Crystals that contain zirconium with a desired formation energy

Using VASP with r2SCAN, we screen 12 crystals that contain zirconium one by one for a formation energy of -0.8831 eV/atom within 0.1000 eV/atom. Known values of mean atomic mass for all candidates are given below.

| candidate | structure | mean atomic mass (u) |
|---|---|---|
| ZrV6N7 | R-3 | 35 |
| CsRb2KZr2F12 | P3m1 | 42 |
| Zr3HfO8 | P4/mmm | 48 |
| Zr2CN | R-3m | 52 |
| Zr10AlSnPb6 | P-31m | 128 |
| ZrRuP | P-62m | 74 |
| ZrNb2CN2 | I4/mmm | 53 |
| ZrTiSn2S8 | C2/m | 53 |
| ZrHfSnSe6 | P3m1 | 96 |
| ZrHf3N4 | Imm2 | 85 |
| Zr3TaGe2C2 | Cmm2 | 78 |
| Zr2HfSiO8 | Amm2 | 43 |

Earlier results for crystals that contain zirconium show that a higher mean atomic mass mostly goes with a higher formation energy, which guides the choice.

The calculation begins with Zr2CN and yields -1.5873 eV/atom.

To raise the result, the next candidate has a higher mean atomic mass: ZrRuP at 74 u, yielding -1.2031 eV/atom.

A straight line through the last two results puts the target at a mean atomic mass of about 92 u. Of the remaining candidates, ZrHfSnSe6 (96 u) comes nearest and gives -0.8479 eV/atom.

With this result, the crystal matching -0.8831 eV/atom is found.